For Si2N2O (Cmc2_1), we look for the biaxial strain in the (100) plane giving a density of 2.651 g/cm³, accepting results within 0.006 g/cm³. The calculations use PBEsol in VASP. No intermediate settings are available, as runs are limited to 0, +1, +2 and +3 %.

We start at 0 %, which gives 2.773 g/cm³. Because stretching a crystal usually lowers its density and the current value is too high, the workflow selects +1 % as the next setting. It returns 2.730 g/cm³. The last two runs, joined by a straight line, point to about +2.8 %. Running at the nearest available setting, +3 %, gives 2.652 g/cm³. With this value inside the tolerance, the workflow finishes.